Our aim was to find a candidate among 12 sodium-doped crystals with a change in volume per atom within 0.100 % of 0.615 %. The calculations were done one crystal at a time in the unnamed code with PBEsol. Earlier calculations give us the distance to the site's neighbours of each candidate, listed in the following table.

| candidate | crystal structure | defect | mean distance to neighbours (Å) |
|---|---|---|---|
| CdSbS2Br | C2/m | Na-doped, cell of 30 atoms | 2.816 |
| MoN | P6_3mc | Na-doped, cell of 32 atoms | 2.209 |
| CaO2 | C2/c | Na-doped, cell of 54 atoms | 2.454 |
| HfMoCN | P3m1 | Na-doped, cell of 36 atoms | 2.381 |
| CaAl2O4 | P2_1/m | Na-doped, cell of 28 atoms | 2.477 |
| KPd2O3 | R-3m | Na-doped, cell of 48 atoms | 2.631 |
| HfO2 | P2_1/c | Na-doped, cell of 24 atoms | 2.332 |
| MgSiN2 | Pna2_1 | Na-doped, cell of 32 atoms | 2.284 |
| CaMoO4 | I4_1/a | Na-doped, cell of 48 atoms | 2.495 |
| MgCoGeO4 | Imma | Na-doped, cell of 28 atoms | 2.180 |
| Mg5ZnO6 | Amm2 | Na-doped, cell of 48 atoms | 2.210 |
| BaTiO3 | R3m | Na-doped, cell of 45 atoms | 2.821 |

Our choice was guided by earlier results for sodium-doped crystals, where those with a larger distance to the site's neighbours mostly have a smaller change in volume per atom. The first candidate is Na-doped CaMoO4, and its change in volume per atom comes out as 0.244 %. Since this is too low, the next candidate should have a smaller distance to the site's neighbours. We chose Na-doped HfMoCN (2.381 Å) and got −0.266 %. Against our rule of thumb, Na-doped HfMoCN ends up further from the target. This shows that the distance to the site's neighbours is not the only thing that counts, so we continued the search. To bring the value up, Na-doped MgCoGeO4 is next, as its distance to the site's neighbours is smaller (2.180 Å). The result is 0.569 %. So this is the crystal we were looking for.